Finding the biaxial strain in the (001) plane at which Cu2ZnSnSe4 (I-42m) reaches a given density

At what biaxial strain in the (001) plane does the density of Cu2ZnSnSe4 (I-42m) reach 5.778 g/cm³, to within 0.007 g/cm³? We answer this with calculations using PBEsol in GPAW 26.7.0. In this exercise the calculations can be carried out only at the settings -1.6, -0.8, 0, +0.8 and +1.6 %, so the answer must be chosen from among these values.

A first calculation at 0 % yields 5.727 g/cm³. At this stage the value is too low. It is known that stretching a crystal usually lowers its density, and so the setting -0.8 % should bring the value closer to the target. The run gives 5.761 g/cm³. That moved towards the target without reaching it, so the next run goes on to -1.6 % and yields 5.797 g/cm³. Both neighbouring settings, -1.6 % and -0.8 %, miss the target of 5.778 g/cm³, one from each side, and neither comes within the tolerance. We therefore take the closer, -0.8 %, with 5.761 g/cm³. A linear estimate between the two results suggests that the target would be met at about -1.18 %, a setting not among those available.